Goal: among 10 crystals of 5 elements, a crystal with an effective electron mass of 0.14 mₑ (within 0.02 mₑ). Each candidate was run singly with PBEsol in the unnamed code. For each candidate the band gap had been calculated before. The table gives these values.

```
candidate,band gap (eV)
BaSr4Ta2Nb2O15 (P3m1),3.144
BaSrZrTiO6 (F-43m),2.415
YSc3Al4In4N12 (P3m1),1.604
BaSr3Zr2Sn2O12 (I4mm),2.625
Mg2GeSnAsP3 (P1),1.252
Sr3CaTi2Pb2O12 (P-4),1.799
BaPbIClF2 (Pm),3.345
ZnGaIn3CdO8 (R3m),1.185
Zn2AlAgSeS3 (Cm),1.607
Mg4Cd4Te3SeS4 (Imm2),0.939
```

For crystals of 5 elements, earlier results showed band gap and effective electron mass rising together: where the band gap was larger, the effective electron mass was mostly larger as well. The candidates were chosen accordingly. The search began with Sr3CaTi2Pb2O12. Result: 0.40 mₑ. Above target, so the search went to Mg4Cd4Te3SeS4, whose band gap of 0.939 eV is smaller. Result: 0.16 mₑ. That matched the target of 0.14 mₑ within the tolerance, and the search among crystals stopped here.